# Tuning the volume per atom of Al2SbP (R3m) by pressure

The question is which pressure gives Al2SbP (R3m) a volume per atom of 24.043 Å³, within 0.030 Å³. Runs at several settings with MACE-MPA-0 in MACE 0.3.16 answer it. For reference, the available settings are 0, 0.5, 1 and 2 GPa, and no others.

Starting at 0 GPa, the calculation gives 24.720 Å³. So far the result is too high, and pressure lowers the volume per atom. The search therefore continues with 1 GPa, and the value becomes 24.373 Å³. A straight line through the last two runs reaches the target at about 1.95 GPa. The nearest available setting is 2 GPa, which gives 24.055 Å³. This lies within the tolerance, so the search ends after three runs.